# Density of CrMo3N4 (P-3m1) as a function of strain along [1-100] under uniaxial stress

Goal: find the strain along [1-100] under uniaxial stress at which the density of CrMo3N4 (P-3m1) reaches 8.50 g/cm³, within 0.01 g/cm³. Calculations with MACE-MPA-0 in MACE. Runs are possible only at -1.6, -0.8, 0, +0.8 and +1.6 %.

At 0 % the result is 8.53 g/cm³. Current result: too high. Because stretching a crystal usually lowers its density, +1.6 % is the setting to try next. The run gives 8.47 g/cm³. The last two runs put the target at about +0.80 % on a straight line. The closest setting, +0.8 %, gives 8.50 g/cm³. The target is met within tolerance after three runs. No further runs.